We want the pressure at which NiPt3Si3Ge (Pm) has a lattice parameter c of 5.881 Å, within 0.004 Å. The calculations for this are done with PET-OMat-S in UPET. We can only run the calculations at the following settings: 0, 2.5, 5 and 7.5 GPa. Values in between are not available.

The first run, at 0 GPa, gives 5.967 Å. Our result is too high, so we need to move the setting. We know that pressure usually shortens the lattice parameters. That points us to 5 GPa, which gives 5.906 Å.

A straight line through the last two runs reaches the target at about 7.0 GPa. The nearest setting available is 7.5 GPa, and it gives 5.880 Å. That is close enough to the target of 5.881 Å, so the search stops here after three runs.